**Matching a required shear modulus within crystals of space group R-3c that contain oxygen**

The search covers 9 crystals of space group R-3c that contain oxygen. Shear modulus is calculated successively with r2SCAN in VASP until a value within 4 GPa of 43 GPa is found.

The table lists the volume per atom of every candidate, taken from earlier calculations.

```
candidate,volume per atom (Å³)
SO3,7.690
LaAlO3,10.880
TeO3,11.482
SeO3,9.546
CdSiO3,9.223
Al2O3,8.479
Ga2O3,9.716
WO3,13.140
La2O3,17.566
```

For crystals of space group R-3c that contain oxygen, earlier results indicate that the shear modulus is mostly lower where the volume per atom is larger. Candidates are selected accordingly.

Candidate 1: CdSiO3, result 129 GPa. Above target. A candidate with a larger volume per atom is taken: WO3, volume per atom = 13.140 Å³, giving 71 GPa. This is too high, so a crystal with a larger volume per atom is next: La2O3, with 17.566 Å³. It gives 42 GPa. This is the crystal being searched for, and the search ends.